Which of 12 sheets that contain bismuth reaches an ionisation energy of 6.12 eV, within 0.09 eV? Each candidate is calculated in turn with PBE+D3(BJ) in GPAW.

The table below lists the band gap of every candidate, taken from earlier calculations.

```
candidate	form	band gap (eV)
Bi2S3	turned 180°, S over S	1.021
MnBi2Te4	turned 180°, Te over Te	0.467
BiClO	2 layers	2.652
NbBiSe2S2	single layer	0.263
Bi2Te3	3 layers	0.452
Bi5SbTe9	2 layers	0.515
SnBiSbTe4	single layer	0.687
Bi2Te2S	parallel, Te over Te	0.755
BiSb3Te5Se	2 layers	0.355
CdBiClO2	single layer	3.164
Bi4Te3Se3	2 layers	0.523
Bi2Sb4Te7Se2	single layer	0.627
```

Earlier results for sheets that contain bismuth show that those with a larger band gap mostly have a higher ionisation energy. The choice of candidate follows this rule.

1. The search starts with BiSb3Te5Se, which gives 4.75 eV.
2. Since the result is too low, Bi2S3 is taken next, with its larger band gap of 1.021 eV. It gives 6.12 eV.

With this value inside the tolerance, the search is complete after two runs.